Calculations with PBE, carried out in VASP, are used to find the biaxial strain in the (001) plane at which GaCuSi (P4/nmm) has a density of 5.52 g/cm³, to within 0.01 g/cm³. At settings other than -4.5, -3, -1.5 and 0 %, no runs could be done.

The first run, at 0 %, gives 5.48 g/cm³. The current result is too low, and stretching a crystal usually lowers its density. This fixes the side on which the next setting is chosen. At -3 % the calculation gives 5.57 g/cm³.

A linear estimate from the last two results places the target near -1.3 %. The run is made at -1.5 %, the closest available setting, and yields 5.52 g/cm³. The result therefore agrees with the target of 5.52 g/cm³ within the tolerance, and no further run is needed.